Using PBE in VASP, runs at several settings of share of S replaced by Se are made until the refractive index of SrS (rock salt) lies within 0.01 of 2.28. Results can be obtained for 0, 25, 50, 75 and 100 %, and for no other settings.

Starting at 75 %, the result is 2.25. Since the value is too low and a single run gives no direction, a second run follows at 50 %, with 2.22.

Drawing a straight line through the last two results puts the target at about 100 %, so 100 % is run next and gives 2.28. This is within the tolerance, so the search ends here.